### Films with (100) faces: looking for a chosen ionisation energy

Among 11 films with (100) faces I want to find one with an ionisation energy of 7.905 eV, within 0.100 eV. The ionisation energy is computed with r2SCAN in VASP for one candidate after another. The geometries used here come from an earlier relaxation with PBEsol, which is a different method. For each candidate the band gap is already available from earlier calculations. I list them here.

<table>
<tr><th>candidate</th><th>crystal structure</th><th>film</th><th>band gap (eV)</th></tr>
<tr><td>CsHF2(100)</td><td>I4/mcm</td><td>9.2 Å</td><td>7.226</td></tr>
<tr><td>Y2Si3N4O3(100)</td><td>P-42_1m</td><td>3.8 Å</td><td>3.116</td></tr>
<tr><td>Rb2CdCl4(100)</td><td>I4/mmm</td><td>13.0 Å</td><td>3.824</td></tr>
<tr><td>YAgTe2(100)</td><td>P-42_1m</td><td>6.9 Å</td><td>1.657</td></tr>
<tr><td>Al5As3P2(100)</td><td>Imm2</td><td>7.9 Å</td><td>1.575</td></tr>
<tr><td>IrSbTe(100)</td><td>Pca2_1</td><td>6.4 Å</td><td>0.553</td></tr>
<tr><td>NbAlO4(100)</td><td>C2/m</td><td>5.8 Å</td><td>4.156</td></tr>
<tr><td>AlGaInN3(100)</td><td>C2/m</td><td>22.5 Å</td><td>0.301</td></tr>
<tr><td>ScAlAsP(100)</td><td>Pmn2_1</td><td>6.1 Å</td><td>1.100</td></tr>
<tr><td>Bi2SeO2(100)</td><td>I4/mmm</td><td>7.7 Å</td><td>1.714</td></tr>
<tr><td>Hf2Ti2SO7(100)</td><td>–</td><td>8 Å, S at the surface</td><td>3.282</td></tr>
</table>

Among films with (100) faces, a larger band gap has mostly gone with a higher ionisation energy in earlier results, so I let that steer the search.

To begin, I calculate ScAlAsP(100) and obtain an ionisation energy of 4.874 eV. The result is too low. The next candidate should have a larger band gap, so I take CsHF2(100), with 7.226 eV, and obtain 7.871 eV. That is within the tolerance, so this is the crystal I was looking for.